# Finding the biaxial strain in the (0001) plane that gives TiTe2 (CdI2 type) a chosen Fermi velocity

For TiTe2 (CdI2 type), the Fermi velocity is to reach 4.102 ×10⁵ m/s, within 0.030 ×10⁵ m/s. The biaxial strain in the (0001) plane needed for this is found with LDA calculations in FLEUR MaX-R8.1. These calculations start from structures relaxed with PBE+D3(BJ). The available runs are limited to 0, +1, +2 and +3 %.

The first run, at +3 %, gives 3.901 ×10⁵ m/s. The opening run used the extreme setting at one end. Its result was too low. So the search moves inward to +1 %. This gives 4.310 ×10⁵ m/s. A linear estimate from the last two runs puts the target near +2.0 %. The closest available setting is +2 %, which gives 4.111 ×10⁵ m/s. This lies close enough to the target of 4.102 ×10⁵ m/s. The search stops after three runs.